## Searching crystals of space group I4/m for a given volume per atom

Here we look for a crystal among 10 crystals of space group I4/m with a volume per atom of 11.3 Å³, within 0.3 Å³, calculating the volume per atom with LDA in SIESTA candidate by candidate.

To guide the choice, the mean atomic mass is known for all candidates:

| candidate | mean atomic mass (u) |
|---|---|
| TaSn2SbO6 | 63.61 |
| SnS2 | 60.94 |
| Ba2CaWO6 | 59.46 |
| Ti5CN4 | 30.74 |
| Sr2ZrRuO6 | 46.35 |
| ScCd4 | 98.92 |
| NiAg4 | 98.03 |
| Ag4Ru | 106.51 |
| Hf5CN4 | 96.05 |
| Ca2VSbO6 | 34.89 |

As a guide, earlier results show that crystals of space group I4/m with a higher mean atomic mass mostly have a larger volume per atom. First up is Ba2CaWO6, with a result of 14.1 Å³. Too high. Moving to a lower mean atomic mass, the next choice is Sr2ZrRuO6 (46.35 u), which yields 12.5 Å³. A straight line through the last two results puts the target at a mean atomic mass of about 36.52 u. Of the candidates left, Ca2VSbO6 comes nearest, at 34.89 u, and gives 11.5 Å³. The result falls within the tolerance, so this crystal is the answer and no more candidates need checking.